Our target is a volume per atom of 22.975 Å³ for ZnCdSe2 (P3m1), within 0.100 Å³. We vary the pressure and calculate each setting with Stillinger-Weber in LAMMPS 22 Jul 2025. We restrict the search to 0, 2, 4 and 6 GPa, since the setup allows runs at these settings only.

The first result is 25.079 Å³, at 0 GPa. The current value is too high, and pressure lowers the volume per atom. The next run therefore uses 2 GPa and returns 24.303 Å³. A straight line through the last two runs reaches the target at about 5.4 GPa. The nearest available setting is 6 GPa, and it gives 23.037 Å³. This lies within the tolerance, and the search closes after three runs.